Finding the pressure that gives BaCaTi2O6 (Pm) a target lattice parameter b

This workflow searches for the pressure that brings the lattice parameter b of BaCaTi2O6 (Pm) to 5.54 Å (tolerance 0.01 Å). Each run is a PET-OMat-S calculation in UPET. No intermediate settings are available, as runs are limited to 0, 4, 8 and 12 GPa.

The search begins with a run at 4 GPa. The result is 5.59 Å.

Because pressure usually shortens the lattice parameters and the current value is too high, the workflow selects 8 GPa as the next setting. It returns 5.54 Å. This lies within the tolerance, so the search ends.